We look for the pressure that brings the minimum direct gap of Si5Ge (Pmma) to 0.736 eV. A deviation of 0.005 eV is allowed. The method is PBE, in PySCF 2.15.1. We can run the calculation at 0, 1.5, 3 and 4.5 GPa only.

At 0 GPa, the first run gives 0.762 eV. The first run sat at an end of the range. Its value was too high. So only the settings on one side are left. We try 1.5 GPa next and get 0.733 eV. The result is close enough to 0.736 eV. The search ends after two runs.